This search asks at which pressure the transverse speed of sound of AlN (wurtzite) reaches 5.964 km/s, within 0.010 km/s. PBEsol calculations in VASP answer it. A run is possible at 0, 5, 10, 15 and 20 GPa, and at no setting in between or beyond.

The first run, at 0 GPa, gives 6.068 km/s.

A value that is too high at the outermost setting leaves only one direction open. The search therefore tries 10 GPa next and obtains 5.931 km/s.

Runs at 0 GPa and 10 GPa lie on either side of the target. The next run, at 5 GPa between them, returns 6.002 km/s.

No setting meets the target. The results at 5 GPa and 10 GPa, two neighbouring settings, bracket 5.964 km/s, but neither lies within the tolerance. The closest is 10 GPa, with 5.931 km/s, and a straight line between the two results reaches the target at about 7.7 GPa.